## How the share of V replaced by Cr sets the lattice parameter c of TaVC2 (P-6)

To find the share of V replaced by Cr for which the lattice parameter c of TaVC2 (P-6) equals 5.889 Å within 0.010 Å, we run a series of PBE calculations in GPAW 26.7.0. The choice is restricted to the settings 0, 33.3, 66.7 and 100 %, since runs are possible at these values only.

At 66.7 %, the starting point, the result is 5.727 Å. The result lies below the target. To learn which way to go, we add a run at 0 %, which gives 5.893 Å. With the result inside the tolerance around the target of 5.889 Å, the search is complete. Between the runs, an interpolation suggests that 5.889 Å is reached exactly at about 1.6 %.